# Locating a required maximum zone-centre phonon frequency without LO shift among crystals of space group I4/mmm

Exercise: which of 8 crystals of space group I4/mmm has a maximum zone-centre phonon frequency without LO shift of 259 cm⁻¹, within 4 cm⁻¹? The maximum zone-centre phonon frequency without LO shift is calculated with EAM in LAMMPS, one candidate at a time.

Below, mean nearest-neighbour distance for each candidate, taken from earlier calculations.

| candidate | mean nearest-neighbour distance (Å) |
|---|---|
| Ni3Cu4 | 2.52 |
| Fe2CoPt | 2.56 |
| AgW4 | 2.76 |
| FeCo2Ni | 2.51 |
| Ag5Au4 | 2.83 |
| Co3Pd2 | 2.54 |
| CoAg2 | 2.70 |
| Fe2CoNi | 2.51 |

Use the trend found earlier for crystals of space group I4/mmm: a larger mean nearest-neighbour distance mostly means a lower maximum zone-centre phonon frequency without LO shift. The first candidate is FeCo2Ni, with a maximum zone-centre phonon frequency without LO shift of 312 cm⁻¹. Since the value is too high, CoAg2 follows, its mean nearest-neighbour distance being larger at 2.70 Å. It yields 212 cm⁻¹. Since the value is too low, Fe2CoPt follows, its mean nearest-neighbour distance being smaller at 2.56 Å. It yields 268 cm⁻¹. Solution. To reach 259 cm⁻¹, the wanted crystal would need a mean nearest-neighbour distance between 2.56 Å and 2.70 Å, as follows from the results and the search rule. No untried candidate falls in this interval, and the search closes here. The closest value obtained was 268 cm⁻¹, for Fe2CoPt.